At which biaxial strain in its plane does the film height of NbSeS (single layer) reach 3.292 Å, to within 0.006 Å? Calculations with GFN1-xTB in tblite 0.8.0 are used to find out. Runs are possible at -3, -1.5, 0, +1.5 and +3 % and at no other settings.

At 0 %, the starting point, the result is 3.220 Å. The result falls short of the target, but it does not tell us which way to go. A second run at +1.5 % gives 3.190 Å. Drawing a straight line through the last two results, we expect the target at about -3.6 %. The nearest setting we can use is -3 %. It gives 3.291 Å. The value lies inside the tolerance, so the search finishes with three runs.